**Selecting by volume per atom from a set of crystals that contain thallium**

Among 15 crystals that contain thallium, one with a volume per atom of 39.6 Å³, within 1.0 Å³, is to be found. Candidates are calculated one by one with r2SCAN in VASP.

To guide the search, we use the mean atomic mass of each candidate, which is already available:

| candidate | structure | mean atomic mass (u) |
|---|---|---|
| Tl2AgBiCl6 | Fm-3m | 93.8 |
| GaTlTe2 | I4/mcm | 132.3 |
| AlTlSeS | R3m | 85.6 |
| TlI | Cmcm | 165.6 |
| InTl2Bi3 | P4/mmm | 191.8 |
| VTl3Se4 | I-43m | 122.5 |
| InTlBi2 | P3m1 | 184.3 |
| GaTl3S4 | I422 | 101.4 |
| TlGeI3 | R3m | 131.5 |
| VTlF8 | Amm2 | 40.7 |
| Mg10AlTl | C2 | 39.5 |
| SrTl2PbI6 | C2/m | 146.5 |
| Zr2TlC | P6_3/mmc | 99.7 |
| AlTl3 | P-6m2 | 160.0 |
| NbTlPt | half-Heusler | 164.1 |

We can be guided by a trend seen before in crystals that contain thallium: those with a higher mean atomic mass mostly have a larger volume per atom. The first candidate is AlTlSeS, and its volume per atom comes out as 22.4 Å³. The value falls short, which points to a crystal with a higher mean atomic mass. For TlI (mean atomic mass 165.6 u) the calculation yields 40.2 Å³. Since this crystal meets the target, the search is finished after two runs.